# Which of the crystals that contain silicon has the wanted density

Which of 14 crystals that contain silicon has a density of 6.27 g/cm³, within 0.30 g/cm³? To find out, we calculate the density with PBEsol in Quantum ESPRESSO for one candidate after another. The mean atomic mass of each candidate is already known and is listed below.

| candidate | structure | mean atomic mass (u) |
|---|---|---|
| Hf2Ru3MoSi3 | Amm2 | 93.4 |
| ZrTaSi2 | P2_1/m | 82.1 |
| Co3NiSi4 | R3 | 43.5 |
| Si9C5 | R3m | 22.3 |
| NbMnSi | P-62m | 58.6 |
| Sc3Cu2AuSi3 | Amm2 | 60.4 |
| TiSiO4 | P2 | 23.3 |
| Ni8Si7Ge | Pm | 46.2 |
| SiGeO4 | I-4m2 | 27.5 |
| Ta6WSi7 | C2/m | 104.7 |
| Mg4SiPb | P4/mmm | 55.4 |
| SiPbO3 | cubic perovskite | 56.7 |
| Si9Sn7 | R3m | 67.7 |
| Si7C | P-4m2 | 26.1 |

In earlier results for crystals that contain silicon, the density was mostly higher when the mean atomic mass was higher. The next candidate is chosen with this in mind.

First we calculate Si7C, which gives 2.52 g/cm³. Too low. Moving to a higher mean atomic mass, the search takes Sc3Cu2AuSi3, at 60.4 u, which returns 6.41 g/cm³. So this is the crystal that was looked for, and no further candidates need to be checked.